## Choice of a crystal among crystals of four elements by volume per atom

A volume per atom of 34.69 Å³, within 0.50 Å³, is the target for a search among 10 crystals of four elements. The calculations use PET-OMat-S in UPET, one candidate after another. Known values of the mean atomic mass for all candidates:

| candidate | structure | mean atomic mass (u) |
|---|---|---|
| Zr2HfGeO8 | P-4m2 | 46.8 |
| Ge6Te2Se3S | C2/m | 80.0 |
| HgGeB2C | Pmn2_1 | 61.4 |
| TiAl3Ni3Mo | R3m | 50.1 |
| Ba2MgWO6 | Fm-3m | 57.9 |
| LaScAl2O6 | Imm2 | 33.4 |
| Nb2W2CN | P4mm | 96.6 |
| Zr2HfCN2 | I4mm | 66.8 |
| Cs4CrPtF12 | R-3m | 55.9 |
| Cs2Cu2IBr5 | Fmm2 | 91.9 |

The search is guided by a trend seen in earlier results for crystals of four elements: where the mean atomic mass is higher, the volume per atom is mostly larger as well.

The search starts with Ba2MgWO6, which gives 13.93 Å³. This is too low, so the next candidate has a higher mean atomic mass: Cs2Cu2IBr5, at 91.9 u. It gives 34.58 Å³. At 34.58 Å³, Cs2Cu2IBr5 reaches the target of 34.69 Å³, after two runs.